**Target in-plane stress of Ba2HfTiO6 (Amm2): scan over biaxial strain in the (001) plane**

The aim was to find the biaxial strain in the (001) plane at which the in-plane stress of Ba2HfTiO6 (Amm2) reached 6.171 GPa, within 0.700 GPa. This was answered with PBEsol calculations in ABINIT. The set of settings was fixed in advance at -2, -1, +1 and +2 %, so runs could be made at these values only.

A first run at −1 % gave −3.447 GPa. The next setting, +1 %, was chosen on the side indicated by the fact that more stretching needs more tensile stress, as the value so far was too low. It gave 3.202 GPa.

The last two runs, joined by a straight line, met the target near +1.9 %. The next run used +2 %, as near as was available, and gave 6.118 GPa. The result fell within the tolerance, and no further runs were needed.